# Tuning the density of BaF2 (fluorite) by share of Ba replaced by Sr

The aim is to find the share of Ba replaced by Sr at which BaF2 (fluorite) has a density of 4.816 g/cm³, to within 0.030 g/cm³. The runs use PET-MAD-S 1.6+D3(BJ) in UPET. We can only run the calculations at 0, 25, 50, 75 and 100 %.

The first run, at 50 %, gives 4.683 g/cm³. Since the value is too low and one run cannot tell the direction, we also run at 75 %. The result is 4.517 g/cm³. Following a straight line through the two latest results, the target should lie near 30 %. The run at 25 %, the nearest setting, gives 4.827 g/cm³. That is within the tolerance, and the search ends after three runs.